For 11 crystals that contain tin, the longitudinal speed of sound is calculated successively with r2SCAN in VASP until one is found with a value of 6.83 km/s, within 0.10 km/s. The table below gives the mean atomic mass, known in advance, for every candidate.

\begin{tabular}{lrr}
\hline
candidate & structure & mean atomic mass (u) \\
\hline
SnSb & rock salt & 120.23 \\
Si7Sn & Amm2 & 39.41 \\
Sn4S7O & R3m & 59.60 \\
Si13Sn & R3 & 34.56 \\
ScAuSn & half-Heusler & 120.21 \\
PtSnO4 & P2/m & 62.96 \\
NiPt2Sn & P4/mmm & 141.89 \\
SnO2 & Pbcn & 50.24 \\
ZrNiSn & half-Heusler & 89.54 \\
In2CdSnAs4 & I-42m & 95.06 \\
Si6GeSn & R3m & 44.98 \\
\hline
\end{tabular}

The choice of candidates rests on earlier findings for crystals that contain tin, according to which their mean atomic masses and longitudinal speeds of sound mostly vary in opposite directions.

The first calculation concerns ScAuSn and yields a longitudinal speed of sound of 4.37 km/s.

The value lies below the target. The next candidate is therefore Sn4S7O, with a lower mean atomic mass of 59.60 u, and its calculation yields 4.63 km/s.

Since the value falls short of the target, the search turns to a crystal with a lower mean atomic mass, namely Si13Sn (34.56 u). The result is 8.06 km/s.

A linear estimate based on the last two calculations gives a mean atomic mass of approximately 43.54 u. The search continues with Si6GeSn, whose mean atomic mass of 44.98 u is the nearest available, and obtains 6.93 km/s.

This crystal is therefore the one sought, and the search concludes.